Biaxial strain in the (001) plane as a means of setting the mean nearest-neighbour distance of W3SeS5 (Cm)

Using the unnamed code with PBE+D3(BJ), we determine the biaxial strain in the (001) plane at which the mean nearest-neighbour distance of W3SeS5 (Cm) comes to 2.438 Å, allowing a tolerance of 0.002 Å. Runs are limited to 0, +1, +2 and +3 %, and no intermediate settings are available.

At 0 %, the starting point, the result is 2.420 Å.

So far the value is too low. It is known that stretching a crystal usually moves its atoms apart. The search therefore moves to +2 %, which gives 2.433 Å.

Drawing a straight line through the two most recent points gives about +2.8 % for the target. The closest setting we can use is +3 %, and it yields 2.441 Å.

The settings +2 % and +3 % are neighbours, and their results bracket the target of 2.438 Å. Neither result is within the tolerance, so no setting satisfies the search. The best available is +3 %, which gives 2.441 Å, while a linear estimate places the target at about +2.6 %.